## A search over the biaxial strain in the (001) plane for a chosen density of CaCl2 (fluorite)

This search aims to find the biaxial strain in the (001) plane at which CaCl2 (fluorite) attains a density of 2.41 g/cm³, to within 0.01 g/cm³, using PBEsol calculations in VASP. Only the settings 0, +1, +2 and +3 % were available for the calculations, and any answer must be drawn from them.

At +2 %, the initial run gives 2.45 g/cm³. The value so far was too high. Because stretching a crystal usually lowers its density, the next run used +3 %, which gave 2.41 g/cm³. The result falls within the tolerance, which ends the search after two runs.